Search over 8 crystals with the rock-salt structure for an effective hole mass of 0.279 mₑ within 0.040 mₑ. Method: WC in ABINIT 10.8.3, one candidate per run. The table lists the band gap of every candidate, as known from earlier calculations.

```
candidate,band gap (eV)
RbBr,4.26
MgO,4.61
CsF,5.42
NaCl,4.98
KBr,4.36
InCl,1.03
NaBr,4.04
TlCl,2.11
```

For crystals with the rock-salt structure, earlier results link a larger band gap mostly to a larger effective hole mass. The next candidate is picked accordingly.

1. The first candidate is KBr, with an effective hole mass of 1.308 mₑ.
2. The result is too high. InCl, with the smaller band gap of 1.03 eV, follows and gives 0.271 mₑ.

This crystal is therefore the answer, found after two runs.